We want to find the biaxial strain in the (0001) plane at which SiO2 (P6_222) has an in-plane stress of 4.30 GPa, to within 0.40 GPa. The calculations use PBEsol in Quantum ESPRESSO 7.5. Keep in mind that the runs are limited to -3, -1.5, +1.5 and +3 %.

A first run at +1.5 % comes out at 2.12 GPa. We are too low at the moment. Recall that more stretching needs more tensile stress. Following that, we try +3 % next, which gives 4.23 GPa. That meets the target, so we stop after two runs.